**Finding the thickness of a film with (110) faces that gives ZrN (rock salt) a target work function**

Problem: find the thickness of a film with (110) faces for which the work function of ZrN (rock salt) is 2.77 eV, within 0.02 eV. Method: calculations with WC, carried out in GPAW. The crystal structures were relaxed beforehand with PBEsol. We are restricted to runs at 4.8, 6.4, 8 and 9.6 Å.

At 4.8 Å, the first calculation gives 3.10 eV. Next comes 6.4 Å, which gives 2.89 eV. It is chosen because the first run, made at the extreme setting, gave a value that was too high, so only settings on the opposite side are left to try.

The result improved without reaching the target. Continuing in the same direction to 8 Å yields 2.78 eV. That result is close enough to 2.77 eV, and the search stops after three runs.